Sought: a crystal, out of 8 crystals of space group I4_1/amd, whose band gap is within 0.10 eV of 1.93 eV. Method: r2SCAN. Program: the unnamed code. One candidate per run. All structures had been relaxed with PBE before these calculations.

Known mean atomic mass of the candidates:

\begin{tabular}{lr}
\hline
candidate & mean atomic mass (u) \\
\hline
BaSrAg4As4 & 95.61 \\
CaMnO2 & 31.75 \\
CaMnS2 & 39.78 \\
WB & 97.33 \\
ErVO4 & 47.03 \\
NaGdO2 & 53.06 \\
GdVO4 & 45.36 \\
CaMnSe2 & 63.24 \\
\hline
\end{tabular}

In earlier results for crystals of space group I4_1/amd, mean atomic mass and band gap mostly move in opposite directions, with a higher mean atomic mass corresponding to a smaller band gap. Candidates are chosen accordingly.

The first candidate is BaSrAg4As4. Its band gap comes out as 0.00 eV.

Below target, so the next choice is CaMnSe2, with a lower mean atomic mass of 63.24 u. It yields 1.70 eV.

By a linear estimate, the target corresponds to a mean atomic mass of roughly 58.86 u. Of those left, NaGdO2, at 53.06 u, is the closest and yields 3.92 eV.

The closest result was that of CaMnSe2, 1.70 eV. By the computed values and the search rule, the wanted mean atomic mass lies between 53.06 u and 63.24 u. The list of untried candidates contains none in this range, and the search ends here without a match.